In this exercise we ask at which share of Ga replaced by In the band gap of AlGa3O6 (Cm) reaches 2.1 eV, within 0.1 eV. We answer it with LAK calculations in VASP 6.6.1. A relaxation with PBE provided the crystal structures for these calculations. The available settings are limited to 0, 33.3, 66.7 and 100 %.

As a starting point we take 0 %, which gives 3.4 eV. We began at one end of the range and got a value above the target. The search can only continue in one direction now. Trying 33.3 % gives 2.9 eV. A linear estimate from the last two runs puts the target at roughly 87 %. The nearest setting we can use is 100 %, which gives 1.7 eV. Drawing a straight line through the last two points, we expect the target near 78 %. We run the closest setting, 66.7 %, and get 2.4 eV. Settings 66.7 % and 100 % sit next to each other and bracket the target of 2.1 eV, but both results fall outside the tolerance. So there is no setting to report, only the closest one, 66.7 %, which gives 2.4 eV. Interpolating linearly between the two gives an estimate of about 81 %.

To keep track of the steps, the following table gives each run in turn, starting with the first.

<table>
<tr><th>share replaced (%)</th><th>band gap (eV)</th></tr>
<tr><td>0</td><td>3.4</td></tr>
<tr><td>33.3</td><td>2.9</td></tr>
<tr><td>100</td><td>1.7</td></tr>
<tr><td>66.7</td><td>2.4</td></tr>
</table>